**Control of the volume per atom of LaLuAl2O6 (I-42m) by the pressure**

Using PBE in the unnamed code, we determine the pressure at which LaLuAl2O6 (I-42m) attains a volume per atom of 10.35 Å³, to within 0.02 Å³. We compute this quantity only at 0, 1.5, 3 and 6 GPa.

We start at 0 GPa and obtain 10.67 Å³. Because pressure lowers the volume per atom and the present value is too high, we choose 1.5 GPa as the next setting. It gives 10.58 Å³. Drawing a straight line through the two latest results places the target at about 5.3 GPa. At the nearest setting, 6 GPa, we find 10.36 Å³. This result lies within the tolerance, and the search ends.